Picking one of the crystals of space group I-4m2 that contain phosphorus by its band gap

Using r2SCAN in VASP, I went through 11 crystals of space group I-4m2 that contain phosphorus one at a time to find one with a band gap of 0.28 eV, allowing 0.07 eV. The table below lists the volume per atom of each candidate, taken from earlier calculations.

| candidate | volume per atom (Å³) |
|---|---|
| AlIn2Sb2P | 30.0 |
| Ga2InSb2P | 27.7 |
| AlIn2As2P | 25.6 |
| Ga2CuPS2 | 19.2 |
| Al3P2N | 16.5 |
| GaIn2As2P | 25.6 |
| Al3Ga2In2P7 | 21.8 |
| Ga2InBi2P | 29.6 |
| AlIn2Bi2P | 31.8 |
| Ga2BP3 | 17.1 |
| Al3AsP2 | 21.2 |

I relied on a trend seen in earlier results for crystals of space group I-4m2 that contain phosphorus: a larger volume per atom mostly came with a smaller band gap. My first pick was Ga2InBi2P, with a result of 0.00 eV. Too low, so I moved to a smaller volume per atom and tried Ga2InSb2P, whose volume per atom is 27.7 Å³. The result was 0.23 eV. That matched the target of 0.28 eV within the tolerance, which made this crystal the answer.